Looking through crystals of space group C2/m for the maximum zone-centre phonon frequency without LO shift we are after

Take 11 crystals of space group C2/m. We look for a maximum zone-centre phonon frequency without LO shift of 287.0 cm⁻¹, with a tolerance of 20.0 cm⁻¹. We calculate one crystal after another with PET-MAD-S 1.6 in UPET. We start from what earlier calculations give us. That is the mean nearest-neighbour distance of every candidate, listed below.

| candidate | mean nearest-neighbour distance (Å) |
|---|---|
| Sr4NbAlO8 | 2.108 |
| Li3Al2Bi2 | 2.809 |
| Ta2I | 2.749 |
| Ti2NbVN4 | 2.085 |
| TiTaAl6 | 2.704 |
| CuSbS2 | 2.550 |
| Sn5PbS6 | 2.864 |
| W5Se8 | 2.513 |
| WGe2O5 | 1.864 |
| YSc4N5 | 2.220 |
| Au3PdSn2 | 2.729 |

Earlier results give us a hint for crystals of space group C2/m. Those with a larger mean nearest-neighbour distance mostly have a lower maximum zone-centre phonon frequency without LO shift. We let this guide the choice. Take Au3PdSn2 first. It gives 172.1 cm⁻¹. That is too low. So we want a crystal whose mean nearest-neighbour distance is smaller. We take CuSbS2, with a mean nearest-neighbour distance of 2.550 Å. It gives 285.3 cm⁻¹. This meets 287.0 cm⁻¹ within the tolerance. So the search has found its crystal.